A target volume per atom among crystals of space group R-3m that contain platinum

MEAM calculations in LAMMPS 22 Jul 2025 are run on 10 crystals of space group R-3m that contain platinum, one at a time, until one shows a volume per atom of 13.623 Å³ within 0.090 Å³. The mean atomic mass of each candidate is known in advance and given below.

| candidate | mean atomic mass (u) |
|---|---|
| Cu3Pt2 | 116.2 |
| Cu4Pt | 89.9 |
| NiPt | 126.9 |
| FePt | 125.5 |
| AlPt | 111.0 |
| TiPt | 121.5 |
| CuPt | 129.3 |
| CoPt | 127.0 |
| Ni3Pt | 92.8 |
| Cu6Pt | 82.3 |

Among crystals of space group R-3m that contain platinum, a higher mean atomic mass has mostly gone with a larger volume per atom in earlier results, and the search uses this. NiPt is calculated first and gives 13.194 Å³. The last result is below the target, so CuPt follows, whose mean atomic mass of 129.3 u is higher. It yields 13.818 Å³. This is too high, so the next candidate has a lower mean atomic mass: CoPt, at 127.0 u. It gives 13.620 Å³. With this result, the crystal fits the target of 13.623 Å³, and no further candidates are needed. The search took three runs.